# Candidates for a given Young's modulus from crystals of space group Cm

We look for a crystal among 12 crystals of space group Cm whose Young's modulus is 62.08 GPa, to within 2.00 GPa. Each candidate is calculated in turn, using Stillinger-Weber in LAMMPS 22 Jul 2025.

For each candidate, the mean nearest-neighbour distance is already available from earlier calculations. These values are collected in the following table.

| candidate | mean nearest-neighbour distance (Å) |
|---|---|
| ZnCd2HgTe4 | 2.72 |
| Cd3Hg3SeS5 | 2.54 |
| ZnCd2Te3 | 2.71 |
| Hg4SeS3 | 2.55 |
| Zn3Cd5Te2Se2S4 | 2.48 |
| ZnCdHgS3 | 2.41 |
| Zn2CdTe2Se | 2.56 |
| Hg6Te3SeS2 | 2.62 |
| Hg5Te3Se2 | 2.70 |
| ZnHg3Te2SeS | 2.57 |
| Zn2SeS | 2.38 |
| Zn5HgTe5S | 2.57 |

For crystals of space group Cm, earlier results link the mean nearest-neighbour distance and the Young's modulus. Where the mean nearest-neighbour distance is larger, the Young's modulus is mostly lower. This guides the selection.

First, Cd3Hg3SeS5 is calculated. The result is 79.23 GPa. This is too high. A crystal with a larger mean nearest-neighbour distance is next: Hg5Te3Se2, with 2.70 Å. It gives 42.53 GPa. From a linear estimate through the last two points, the target lies at a mean nearest-neighbour distance of about 2.61 Å. Hg6Te3SeS2, at 2.62 Å, comes closest and returns 45.19 GPa. The value is below the target. The next candidate needs a smaller mean nearest-neighbour distance. Hg4SeS3 has 2.55 Å and gives 60.89 GPa. This crystal meets the requirement. The search ends after four runs.